Using rev-vdW-DF2 in VASP, we calculate the maximum zone-centre phonon frequency without LO shift of 15 crystals of the CdI2 type one by one until one comes within 20 cm⁻¹ of 552 cm⁻¹. The table below lists the mean nearest-neighbour distance for each candidate, as found in earlier calculations.

<table>
<tr><th>candidate</th><th>mean nearest-neighbour distance (Å)</th></tr>
<tr><td>SiO2</td><td>1.804</td></tr>
<tr><td>CoN2</td><td>1.886</td></tr>
<tr><td>FeBr2</td><td>2.602</td></tr>
<tr><td>NiBr2</td><td>2.533</td></tr>
<tr><td>VSe2</td><td>2.484</td></tr>
<tr><td>SnSe2</td><td>2.746</td></tr>
<tr><td>MgCl2</td><td>2.506</td></tr>
<tr><td>NiO2</td><td>1.877</td></tr>
<tr><td>ZrSe2</td><td>2.696</td></tr>
<tr><td>MnI2</td><td>2.890</td></tr>
<tr><td>PtSe2</td><td>2.539</td></tr>
<tr><td>BaGe2</td><td>2.854</td></tr>
<tr><td>TaSe2</td><td>2.606</td></tr>
<tr><td>CoBr2</td><td>2.565</td></tr>
<tr><td>HfO2</td><td>2.098</td></tr>
</table>

Among crystals of the CdI2 type, a larger mean nearest-neighbour distance has mostly gone together with a lower maximum zone-centre phonon frequency without LO shift in earlier results, which helps guide the choice here. Starting with MgCl2, we get 344 cm⁻¹. The result is below the target, so we move to a smaller mean nearest-neighbour distance and try HfO2, at 2.098 Å. It gives 555 cm⁻¹. The result falls inside the tolerance, so this crystal is the one we were after.